The aim was to find the strain along [0001] under uniaxial stress for which the band gap of ZnHgS2 (P3m1) equals 1.263 eV within 0.008 eV. All runs used HSE06@PBE in GPAW. Prior to these calculations, the geometries were relaxed with PBE. Calculations are available only at the following settings: -1.6, -0.8, 0, +0.8 and +1.6 %.

We began at 0 %, which yields 1.304 eV. This is too high, and since the direction of change is not yet known, a second run was made at +1.6 %. It gives 1.220 eV. The straight line through the last two points meets the target at roughly +0.78 %. We therefore ran +0.8 %, the nearest available setting, and obtained 1.263 eV. This lies within the tolerance of the target value, and the search therefore stops here.